Question: which of 13 crystals that contain ruthenium has a net spin moment per atom of 0.71 μB, within 0.04 μB? Method: PBEsol in SIESTA, one candidate per run. PBE was used for the preceding structure relaxation. The table lists the density of states near the Fermi level of each candidate, taken from earlier calculations.

| candidate | structure | DOS within 0.2 eV of the Fermi level (states/eV per atom) |
|---|---|---|
| AlFeNiRu | F-43m | 0.79 |
| NbRuPb2O6 | P4/mmm | 0.31 |
| NaLaRu2O6 | P4/mmm | 0.73 |
| Co3Ni3RuGe | R3 | 1.27 |
| Co4CuRu | C2/m | 1.28 |
| RuSnPb2O6 | P4/mmm | 0.38 |
| KScRu2O6 | Amm2 | 0.66 |
| Al2CoPtRu2 | P4mm | 0.80 |
| Ru4SiGe | P-6m2 | 1.32 |
| Co2RhRu | Cm | 1.30 |
| Sr2TiRuO6 | P4/mmm | 0.37 |
| La2AlRuO6 | P4/mmm | 0.32 |
| CoRu | P-3m1 | 1.07 |

Among crystals that contain ruthenium, those with a higher density of states near the Fermi level mostly have a larger net spin moment per atom. The search uses this as a guide. Starting with La2AlRuO6 gives 0.06 μB. This is too low. A crystal with a higher density of states near the Fermi level is next: CoRu, with 1.07 states/eV per atom. It gives 0.72 μB. The search ends with this crystal, after two runs. Its result is within the tolerance.